**In-plane Young's modulus across single layers: finding a suitable candidate**

Among 11 single layers, we want the one whose in-plane Young's modulus lies within 4.00 N/m of 54.27 N/m. We calculate the in-plane Young's modulus for one candidate at a time with LDA, using VASP 6.6.1.

Previous calculations provide the mean nearest-neighbour distance for every candidate:

| candidate | mean nearest-neighbour distance (Å) |
|---|---|
| HfSeS | 2.5511 |
| WS2 | 2.3899 |
| Bi2TeSe2 | 2.9110 |
| PtSe2 | 2.4881 |
| PtTe2 | 2.6619 |
| TaSe2 | 2.5734 |
| PtS2 | 2.3664 |
| ZrHfI2N2 | 2.4245 |
| Ga2TeSe | 2.4715 |
| SnSeS | 2.6031 |
| PtO2 | 2.0162 |

Earlier results for single layers show that those with a larger mean nearest-neighbour distance mostly have a lower in-plane Young's modulus. We use this to guide the choice of the next candidate. Run 1: PtO2, giving 141.48 N/m. To bring the value down toward the target, we try a larger mean nearest-neighbour distance. PtSe2, at 2.4881 Å, gives 69.15 N/m. The last two results, joined by a straight line, indicate a mean nearest-neighbour distance of about 2.5852 Å. The next candidate is therefore TaSe2, whose mean nearest-neighbour distance of 2.5734 Å is closest, and the calculation gives 92.01 N/m. With TaSe2, the value moved further from the target, which the rule of thumb did not predict. Mean nearest-neighbour distance alone is not enough, so we keep searching. To bring the value down toward the target, we try a larger mean nearest-neighbour distance. Bi2TeSe2, at 2.9110 Å, gives 56.96 N/m. This is close enough to the target, and the search among the candidates ends here after four runs.